This search finds the biaxial strain in the (010) plane for which B6PN5 (Cm) reaches a minimum direct gap of 2.36 eV, with a tolerance of 0.02 eV. Runs use r2SCAN+D3(BJ)-ATM in the unnamed plane-wave code. Only the following settings are available for runs: -2, -1, 0, +1 and +2 %.

Run 1 is at −2 %: 2.51 eV. The first run already used a setting at the end of the range, and its value came out too high. That leaves only the settings on one side of it, so the next run uses 0 %. It gives 2.36 eV. This is close enough to 2.36 eV. The search is complete.